Screening crystals that contain aluminium for a wanted value of the maximum zone-centre phonon frequency without LO shift

Out of 15 crystals that contain aluminium we seek one whose maximum zone-centre phonon frequency without LO shift is 345.4 cm⁻¹ to within 30.0 cm⁻¹, computing the maximum zone-centre phonon frequency without LO shift for one candidate at a time with rev-vdW-DF2 in VASP.

Earlier calculations give the bulk modulus for every candidate, as the following table shows.

```
candidate          bulk modulus (GPa)
AlGePS (P3m1)                   36.13
AlBAsN (R3m)                   147.73
AlSiTe (R-3m)                   33.02
AlBCO (P3m1)                    97.96
AlSiPS (P3m1)                   37.10
AlBAsN (Amm2)                   89.04
AlSnPS (P3m1)                   32.68
AlN (P-6m2)                    104.29
MgAlSi (P4/nmm)                 60.71
KNaAl2Te4 (I422)                23.43
Ta3AlC (Pm-3m)                 213.31
Al2TeSe (R3m)                   26.75
Al2TeSe (P6_3mc)                26.79
Al2CdSnO6 (P-3m1)               91.96
AlSiSe (R-3m)                   38.32
```

The choice of candidates is guided by a trend seen in earlier results for crystals that contain aluminium: where the bulk modulus is higher, the maximum zone-centre phonon frequency without LO shift is mostly higher as well.

AlN is calculated first, and its maximum zone-centre phonon frequency without LO shift is 846.7 cm⁻¹.

The value is too high, so the search turns to a lower bulk modulus: KNaAl2Te4, at 23.43 GPa, gives 331.3 cm⁻¹.

The deviation is within the tolerance. The crystal sought has therefore been found after two runs.